I wanted to find the biaxial strain in the (0001) plane at which MoTe2 (P6_3/mmc) has a mean nearest-neighbour distance of 2.698 Å (tolerance 0.002 Å), so I ran CP2K with LDA at several settings. Any run I do has to be at one of -3, -1.5, 0, +1.5 and +3 %, as no other settings are possible.

I started at 0 % and got 2.708 Å. The value so far was too high. Since stretching a crystal usually moves its atoms apart, I knew which side to go to, and the next run at -1.5 % gave 2.699 Å. This meets the target of 2.698 Å within the tolerance, and I ended the search after two runs.